# Picking out one of the crystals of space group Imm2 with a given transverse speed of sound

Here there are 10 crystals of space group Imm2, and the goal is the one whose transverse speed of sound comes to 1.85 km/s, within 0.10 km/s. Each candidate is calculated separately with PET-OMat-S, using UPET. Here is the mean atomic mass for each candidate, known before we start:

```
candidate     mean atomic mass (u)
TaVP2                         73.5
SiC3                          16.0
MnFeNi2                       57.0
AlGaInAs3                     72.7
GaIn2SbN2                     74.9
Ti3Al8Mo                      38.0
B3SbAsP                       43.3
MgCd2Te2S                     89.4
Mg2HgTe3                     105.3
Li3Co4Ni2Ge3                  49.3
```

What guides the choice is a trend in earlier results for crystals of space group Imm2: where the mean atomic mass is higher, the transverse speed of sound is mostly lower.

1. The first calculation is for MnFeNi2, and the result is 3.29 km/s.
2. The result is too high, so a crystal with a higher mean atomic mass comes next: GaIn2SbN2, with a mean atomic mass of 74.9 u. It gives 2.34 km/s.
3. A straight line through the last two results puts the target at a mean atomic mass of about 84.1 u. Among the candidates left, MgCd2Te2S comes nearest with 89.4 u, and it gives 1.78 km/s.

So the search stops here, since this crystal is the one we were after, found after three runs.